### Which pressure brings the change in volume per atom of InCuO2 (P4mm) to its target value

At what pressure does the change in volume per atom of InCuO2 (P4mm) come to -8.787 %, within 0.500 %? To answer this, we ran calculations with PET-OMat-S in UPET at a sequence of settings. Our runs are restricted to 4, 8, 12 and 16 GPa, which means any answer must come from among these points.

Our starting point was 16 GPa, where the calculation gave -18.226 %.

After the first run, made at an extreme of the range, came out too low, the direction of the search was fixed, and the following run at 12 GPa produced -16.365 %.

The direction was right but the step was too small, so the following run went further, to 8 GPa, where we found -13.532 %.

A linear estimate from the latest two points places the target at roughly 1.3 GPa, and the run at the nearest setting, 4 GPa, returned -9.041 %.

That is close enough to the target of -8.787 %, and no further runs were needed.